Selecting from crystals that contain sodium by band gap

The aim is to find, among 10 crystals that contain sodium, one with a band gap of 2.129 eV (tolerance 0.200 eV). Candidates are calculated one by one using PBEsol in the unnamed plane-wave code.

For each candidate, the mean nearest-neighbour distance is already known from earlier calculations and is given here.

| candidate | structure | mean nearest-neighbour distance (Å) |
|---|---|---|
| BaNaBi | P-62m | 3.39 |
| Na2TaNbO6 | R3 | 2.01 |
| Na2LiLu3Rh3Sb3 | Imm2 | 2.83 |
| Na3LiF4 | Pm-3m | 2.26 |
| NaLiC2 | Imm2 | 1.82 |
| NaMg2AlTe4 | I-42m | 2.71 |
| Na4Sb4Se7S | R3m | 2.87 |
| NaLi3H8N4 | C2 | 1.31 |
| Na6CdCl8 | Fm-3m | 2.72 |
| Na2CuPS4 | I-4 | 2.30 |

Earlier work on crystals that contain sodium suggests that their mean nearest-neighbour distances and band gaps mostly move in opposite directions, a larger mean nearest-neighbour distance going with a smaller band gap. That guided the selection here.

A first calculation for BaNaBi returns 0.379 eV. To bring the value up, a candidate with a smaller mean nearest-neighbour distance is needed. Na2LiLu3Rh3Sb3, whose mean nearest-neighbour distance is 2.83 Å, gives 0.203 eV. The rule of thumb fails for Na2LiLu3Rh3Sb3: its result is further from the target than before. Mean nearest-neighbour distance therefore cannot be the only factor, and the search continues. As the result falls short of the target, the next candidate has a smaller mean nearest-neighbour distance. Na2CuPS4 (2.30 Å) yields 2.070 eV. This crystal meets the target within the tolerance, and the search finished after three runs.